Using the unnamed code with rVV10, the workflow calculates the density of 8 crystals of space group P3m1 that contain selenium one by one until it finds a value of 7.57 g/cm³, within 0.07 g/cm³. The table below gives the mean atomic mass of each candidate, which is available before the search begins.

```
candidate    mean atomic mass (u)
NbW3Te4Se4                    123
NbMoTeSe3                      92
Ga3GeSbSe7                     80
VRe3Se2S6                      80
WMo3Te3Se5                    104
Pt2Re2Te7Se                   145
WMoSeS3                        76
WMo3Te4Se4                    108
```

The choice is guided by earlier results for crystals of space group P3m1 that contain selenium, where the density is mostly higher when the mean atomic mass is higher.

The search starts with WMo3Te3Se5, and the calculation gives 7.45 g/cm³.

Since the result lies below the target, a crystal with a higher mean atomic mass is taken next: WMo3Te4Se4, at 108 u, which gives 7.53 g/cm³.

The result matches the target of 7.57 g/cm³ within the tolerance, so the search stops with this crystal.